**Finding the right strain along [010] under uniaxial stress for a target mean nearest-neighbour distance of NiCuRu (Imm2)**

The question here: at what strain along [010] under uniaxial stress does the mean nearest-neighbour distance of NiCuRu (Imm2) reach 2.510 Å, within 0.001 Å? We answer it with r2SCAN calculations in VASP. Keep in mind that the runs are limited to 0, +0.8, +1.6 and +2.4 %.

Starting at +1.6 %, we obtain 2.516 Å.

That is too high, and one run cannot tell us which way to go, so we try +2.4 % next. It gives 2.510 Å.

That meets the target, so we stop after two runs.